Among 14 crystals of space group Cm, I looked for one with a maximum zone-centre phonon frequency without LO shift of 633.2 cm⁻¹, give or take 30.0 cm⁻¹. Each candidate was calculated separately with MACE-MPA-0 in MACE. From earlier calculations we already know the bulk modulus of every candidate:

| candidate | bulk modulus (GPa) |
|---|---|
| AlGaPN | 105 |
| Cu2GeTe3 | 42 |
| Zn2InAgSe4 | 48 |
| Ga3SbPN | 59 |
| Ga2Ni3Sn2 | 95 |
| Co2NiCu | 188 |
| TaNbAl2O8 | 167 |
| MgSnS3 | 49 |
| InCoAgSe3 | 42 |
| Al3Ga2SbN6 | 143 |
| Zr3Hf3N4O6 | 176 |
| In2SiGeO7 | 129 |
| Al6AsP5 | 77 |
| YAlGaN3 | 149 |

Looking at earlier results for crystals of space group Cm, those with a higher bulk modulus tend to have a higher maximum zone-centre phonon frequency without LO shift. I used that to pick candidates.

In2SiGeO7 comes first, at 1008.5 cm⁻¹.

Since the result is above the target, I picked a crystal with a lower bulk modulus, Ga3SbPN with 59 GPa, and got 401.3 cm⁻¹.

That's below the target. Next is AlGaPN, whose bulk modulus is higher at 105 GPa, and it gives 613.7 cm⁻¹.

This crystal fits 633.2 cm⁻¹, which means the search is over after three runs.